## A target formation energy among crystals that contain aluminium

The target is a formation energy of −1.0070 eV/atom, within 0.0600 eV/atom, and the candidates are 13 crystals that contain aluminium. Calculations with MACE-MPA-0 in MACE are run for one of them at a time.

The following table lists the volume per atom for each candidate, taken from earlier calculations.

\begin{tabular}{lrr}
\hline
candidate & structure & volume per atom (Å³) \\
\hline
TaAlCoCu & P4mm & 13.40 \\
Sc5Al2N7 & R-3m & 10.64 \\
Ga3AlAs4 & P3m1 & 23.66 \\
ZnAlGaS4 & I-4 & 21.63 \\
YScAlInN4 & Pm & 12.52 \\
Al2Ga3As3P2 & R3m & 22.35 \\
Al6As3P2N & P3m1 & 20.33 \\
LaAl3Ag2 & P6/mmm & 20.05 \\
Al4SiSnO10 & Amm2 & 10.39 \\
AlIn2Sb3 & I-4m2 & 33.84 \\
Al2AsP & F-43m & 21.94 \\
Al4P3N & Amm2 & 17.79 \\
Sc2Al2As3N & I4/mmm & 18.03 \\
\hline
\end{tabular}

For crystals that contain aluminium, earlier results suggest that where the volume per atom is larger, the formation energy is mostly higher as well. That points us toward the next candidate.

We start with TaAlCoCu, which gives −0.2657 eV/atom. Since the value is too high, we pick a candidate with a smaller volume per atom. That is Al4SiSnO10, at 10.39 Å³, which yields −2.7885 eV/atom. Treating the last two results as lying on a straight line, we expect the target near a volume per atom of 12.52 Å³. We take YScAlInN4, whose volume per atom of 12.52 Å³ is closest, and get −1.0482 eV/atom. That matches the target of −1.0070 eV/atom, so this crystal is the one sought.